### Lattice thermal conductivity at 300 K among crystals that contain selenium

The target is a lattice thermal conductivity at 300 K of 20.5 W/(m K), within 0.4 W/(m K), among 12 crystals that contain selenium. Each candidate is calculated in turn with PET-OMat-S, using UPET 0.3.1.

Known values of the Debye temperature from earlier calculations are collected for all candidates here.

| candidate | structure | elastic Debye temperature (K) |
|---|---|---|
| CdSe | wurtzite | 186 |
| Zn3TeSeS | Imm2 | 264 |
| FeSeS | P2/m | 541 |
| Cd3HgTe2Se2 | P3m1 | 159 |
| Al2Se2S | Imm2 | 258 |
| Li6SeS2 | I4/mmm | 485 |
| MgZn2SeS2 | P3m1 | 306 |
| GaCuHg2Se4 | I-4 | 191 |
| ZnCd2Te2Se | I-4m2 | 179 |
| Zn5Te4Se | R3m | 215 |
| MgCdHgSe3 | P3m1 | 180 |
| InCuSe2 | I-42d | 219 |

The choice is guided by earlier results for crystals that contain selenium: those with a higher Debye temperature mostly have a higher lattice thermal conductivity at 300 K.

For Li6SeS2, the first candidate, the calculation gives 6.2 W/(m K). With the result too low, FeSeS is chosen for its higher Debye temperature of 541 K. It returns 20.5 W/(m K). That value meets the target of 20.5 W/(m K), so this crystal is the one looked for.